A band gap of 8.6 eV, to within 0.2 eV, is sought among 16 crystals that contain gallium. Each candidate in turn is calculated with mBJ in VASP. Each structure had first been relaxed with PBEsol.

The table below gives the known mean atomic mass of each candidate.

```
candidate           mean atomic mass (u)
Sr2GaSbO6 (P4/mcc)                    46
AlGaIn2Te6 (P1)                      109
GaCuTe2 (I-42d)                       97
ScGaN2 (Pna2_1)                       36
AlGaIn2N4 (I-4)                       48
GaF3 (R-3c)                           32
YGaIn2O6 (R3)                         48
GaInO3 (R3c)                          47
ScGa5N6 (Cm)                          40
GaIn3Sb2As2 (Fmm2)                   101
Sr2GaSbO6 (Fm-3m)                     46
ScGa2InO6 (R3)                        40
GaInHgTe4 (Aem2)                     128
Al5GaSb5As (Pm)                       74
YGaN2 (P3m1)                          47
YSc2Ga2N5 (R-3m)                      39
```

The choice is guided by earlier results for crystals that contain gallium: within that group, those with a higher mean atomic mass mostly show a smaller band gap. The search starts with ScGa2InO6, which gives 4.8 eV. This is too low, so the next candidate has a lower mean atomic mass: GaF3, with 32 u. It gives 8.7 eV. The search therefore ends here, after two runs, with this crystal as the answer.